# Selecting a crystal from crystals of space group P4/mmm that contain oxygen by its mean nearest-neighbour distance

The task is to find, among 10 crystals of space group P4/mmm that contain oxygen, one with a mean nearest-neighbour distance of 2.072 Å to within 0.010 Å. I run MACE-MPA-0 in MACE for one candidate after another.

The table below lists the mean atomic mass of each candidate, which is already known.

```
candidate	mean atomic mass (u)
LaMgNO	48.31
Ba2CaTa3O9	66.77
YPbPO	85.77
Ba2TaOsO6	74.18
KScSn2O6	41.75
Ca2ScAuO4	48.26
KYCo2O6	34.19
BaCaGe2O6	41.87
BaSrZr2O6	50.34
KLuSn2O6	54.75
```

Among crystals of space group P4/mmm that contain oxygen, a higher mean atomic mass has mostly gone with a larger mean nearest-neighbour distance in earlier results, and this guides my choice.

The search begins with Ba2TaOsO6. Its mean nearest-neighbour distance is 2.185 Å. Too high, so I move to a lower mean atomic mass and pick Ba2CaTa3O9 (66.77 u). The result is 2.202 Å. With Ba2CaTa3O9 the result went the wrong way, which shows that the mean atomic mass is not the only factor. I carry on. Since the result was too high, we chose KLuSn2O6, with a lower mean atomic mass (54.75 u). Its result was 2.183 Å. That is too high, so I take a crystal with a lower mean atomic mass next: BaCaGe2O6, whose mean atomic mass is 41.87 u. It gives 2.078 Å. That matches the target of 2.072 Å within the tolerance, and I stop after four runs.